Locating a desired effective hole mass among crystals that contain aluminium

Among 8 crystals that contain aluminium, one with an effective hole mass of 0.27 mₑ, within 0.05 mₑ, was searched for by calculating candidates one by one with optB88-vdW in VASP. The crystal structures used here had previously been relaxed with PBE.

As a starting point, the following table gives the band gap of each candidate from earlier calculations.

| candidate | band gap (eV) |
|---|---|
| Al7Sb3As4 (R3m) | 0.490 |
| Al3AsP2 (I-4m2) | 1.607 |
| Al5AsP4 (Imm2) | 1.545 |
| Y2Sc2AlInN6 (C2) | 1.152 |
| Sc2AlGaN4 (Pm) | 2.700 |
| Al3Ga2BN6 (P3m1) | 2.886 |
| Sc2Al3BN6 (P3m1) | 2.267 |
| ScAl2GaN4 (Pm) | 2.903 |

Guided by earlier results for crystals that contain aluminium, candidates were chosen on the basis that a larger band gap mostly goes with a larger effective hole mass among them.

Starting with Sc2Al3BN6, we obtain an effective hole mass of 1.39 mₑ. With the value above the target, we turned to Al5AsP4, whose band gap is smaller at 1.545 eV, giving 0.46 mₑ. Next, Y2Sc2AlInN6 was chosen for its smaller band gap of 1.152 eV, since the previous value was too high. It yields 0.53 mₑ. This step, to Y2Sc2AlInN6, went against the rule of thumb, indicating that the band gap alone does not decide. The search was continued. Being too high, the value calls for a smaller band gap. For Al7Sb3As4, with 0.490 eV, the result is 0.25 mₑ. With this result within the tolerance, the crystal meets the target of 0.27 mₑ, and no further candidates were examined.